A density of states near the Fermi level of 0.28 states/eV per atom, within 0.01 states/eV per atom, is the target for a search among 12 crystals that contain lithium. The calculations use PW91 in GPAW 26.7.0, one candidate after another.

Known values of the mean atomic mass for all candidates:

| candidate | mean atomic mass (u) |
|---|---|
| Li3In (Fm-3m) | 33.91 |
| LiAu (CsCl type) | 101.95 |
| LiTlGe (P6_3mc) | 94.65 |
| Li2AgSn (F-43m) | 60.12 |
| LiInO (P4/mmm) | 45.92 |
| Li2AgP (P6_3/mmc) | 38.18 |
| LiAs (P4/mmm) | 40.93 |
| LiZn2Ni (Heusler) | 49.10 |
| Li3Pd (I4/mmm) | 31.81 |
| Li3In (I4/mmm) | 33.91 |
| LiAl2Co (Heusler) | 29.96 |
| Li3Ag (I4/mmm) | 32.17 |

Among crystals that contain lithium, a higher mean atomic mass has mostly gone with a lower density of states near the Fermi level in earlier results, and the search uses this as a guide.

First comes Li3In (I4/mmm). Its density of states near the Fermi level is 0.39 states/eV per atom. Too high, so the search moves to a higher mean atomic mass. The choice is Li2AgSn, with 60.12 u, which gives 0.27 states/eV per atom. The result lies within the tolerance, so this crystal is the one sought. The search took two runs.